Goal for WP2 (Cmc2_1): find the share of P replaced by C at which its lattice parameter a reaches 3.1186 Å, within 0.0020 Å. We calculate this with PBEsol in the unnamed plane-wave code. The available settings are limited to 0, 4.17, 6.25 and 12.5 %, and the answer must be sought among these.

At 6.25 % the first run comes out at 3.1355 Å. Above target. A second run at 4.17 % should show the direction. It gives 3.1403 Å. From a straight line through the two latest results, the target should be near 13.6 %. At 12.5 %, the closest option, the result is 3.1184 Å. Close enough to 3.1186 Å, so we're done.